**Finding a crystal with a chosen density of states near the Fermi level among films with (110) faces that contain selenium**

Aim: a crystal among 13 films with (110) faces that contain selenium with a density of states near the Fermi level of 0.55 states/eV per atom, within 0.02 states/eV per atom. Method: PBEsol in VASP 6.6.1, one candidate at a time. Before starting, I collect the known mean nearest-neighbour distance of each candidate from earlier calculations in a table.

```
candidate       crystal structure                     film  mean nearest-neighbour distance (Å)
Ta4SeS(110)                  P4mm                    7.1 Å                                2.569
LaSe(110)               rock salt                    6.4 Å                                2.940
TaTe3Se(110)                    –   9 Å, Se at the surface                                2.711
Lu3Pb2Se5(110)                  –  10 Å, Pb at the surface                                2.785
AgSe(110)             zinc blende                   10.3 Å                                2.508
LaLuSe2(110)                    –   8 Å, Lu at the surface                                2.840
TeSe(110)                  P4/mmm                   11.6 Å                                2.865
CoNiSe4(110)                 P2/m                    8.7 Å                                2.332
CuSe(110)                       –   8 Å, Se at the surface                                2.288
NiCuSe2S2(110)               P2/m                   11.6 Å                                2.267
LuSe(110)                       –  10 Å, Lu at the surface                                2.736
LaYSe2(110)                     –    8 Å, Y at the surface                                2.871
Cu2TeSe(110)                    –   8 Å, Te at the surface                                2.391
```

In earlier results for films with (110) faces that contain selenium, the ones with a larger mean nearest-neighbour distance have mostly shown a lower density of states near the Fermi level. This guides which candidate I try next. My first calculation is for LaYSe2(110). It gives 0.61 states/eV per atom. With the result above the target, I go to a larger mean nearest-neighbour distance and calculate LaSe(110) (2.940 Å). It gives 0.55 states/eV per atom. This crystal is the one I was looking for, so the search ends here.